Question: which strain along [001] under uniaxial stress brings the transverse strain of GeSe2 (I-42d) to -0.25 %, within 0.05 %? We use HSE06 calculations in the unnamed code to find out. Pick the setting from this list: -1, -0.5, +0.5 and +1 %. Other values cannot be run.

The first run is at +1 %. It gives -0.51 %. The current value is too low. Because a crystal that is stretched in one direction usually shrinks across it, the next setting is -0.5 %. This run gives 0.28 %.

A straight line through the last two points crosses the target near +0.51 %. The closest setting we can run is +0.5 %. It gives -0.25 %. The result is within the tolerance. The search is done.